Calculations with LDA in CP2K are used to find the pressure that brings the mean nearest-neighbour distance of TiO2 (I4_1/amd) to 1.900 Å within 0.001 Å. Calculations are available only at the following settings: 0, 2.5, 5 and 7.5 GPa.

An initial run is made at 0 GPa and gives 1.912 Å. With the result too high, the next setting is chosen on the side indicated by physics: pressure usually brings the atoms closer together. The run at 2.5 GPa returns 1.906 Å. Drawing a straight line through the two most recent results gives an estimate of about 5.0 GPa. At 5 GPa, the nearest setting available, the value is 1.901 Å. This satisfies the tolerance, and the search is concluded.